The aim is to find the pressure at which W2MoS9 (Cmmm) has a mean nearest-neighbour distance of 2.3347 Å, to within 0.0020 Å. Calculations were carried out with PBE in SIESTA. Calculations are available only at 0, 1.5, 3 and 4.5 GPa.

At 0 GPa, the initial calculation yields 2.3466 Å. So far the value is too high. It is known that pressure usually brings the atoms closer together. The search therefore continues with 3 GPa, and the result is 2.3231 Å. According to a straight line through the last two values, the target should be met at roughly 1.5 GPa. The run at 1.5 GPa, the nearest setting available, gives 2.3346 Å. The search ends at 1.5 GPa, where the value of 2.3346 Å meets the target. In total, three runs were needed.

For reference, the runs are summarised below in the order of their execution.

<table>
<tr><th>pressure (GPa)</th><th>mean nearest-neighbour distance (Å)</th></tr>
<tr><td>0</td><td>2.3466</td></tr>
<tr><td>3</td><td>2.3231</td></tr>
<tr><td>1.5</td><td>2.3346</td></tr>
</table>